# Screening crystals of four elements by minimum direct gap

We search 10 crystals of four elements for a minimum direct gap of 0.7 eV within 0.1 eV, computing one candidate at a time with PBEsol in Quantum ESPRESSO. The structures come from an earlier relaxation with r2SCAN, not with the method used here.

Here is the known mean atomic mass of each candidate.

\begin{tabular}{lrr}
\hline
candidate & structure & mean atomic mass (u) \\
\hline
ZrSnPb2O6 & Fm-3m & 72.03 \\
InCdS2Cl & P2/m & 65.36 \\
YMg2NbO6 & Cc & 32.64 \\
Sc2PbB2O7 & R32 & 35.89 \\
YTaPb2O6 & Pmm2 & 78.03 \\
Sc2PbB2Se7 & R32 & 72.63 \\
YNbCd2O6 & Cc & 50.26 \\
GaCdS2Cl & P2/m & 56.34 \\
AlCdS2Cl & P2/m & 47.79 \\
CsCSN & Pnma & 47.75 \\
\hline
\end{tabular}

We pick candidates with a simple rule that holds for crystals of four elements: a higher mean atomic mass usually comes with a smaller minimum direct gap.

You start with AlCdS2Cl, which gives 1.4 eV. The result lies above the target. You move to a higher mean atomic mass and pick GaCdS2Cl (56.34 u), which yields 0.7 eV. That matches the target of 0.7 eV, and the search ends after two runs.